The share of Ir replaced by Pt needed for a chosen lattice parameter c in Al4Ir3 (C2/m)

For Al4Ir3 (C2/m), which share of Ir replaced by Pt brings the lattice parameter c to 6.0974 Å, within 0.0500 Å? We calculate it with PBE, using the unnamed code. The available runs are at 0, 33.3, 66.7 and 100 % only.

We start at 66.7 % and get 5.5902 Å. This is below the target, and one run is not enough to know which way to move. At 33.3 % the result is 5.0849 Å. That step went the wrong way, so we try 100 %, on the other side. It gives 6.0703 Å. That lands within the tolerance around the target 6.0974 Å, and we stop.

For reference, the table collects all runs from above in the order they were carried out.

```
share replaced (%),c (Å)
66.7,5.5902
33.3,5.0849
100,6.0703
```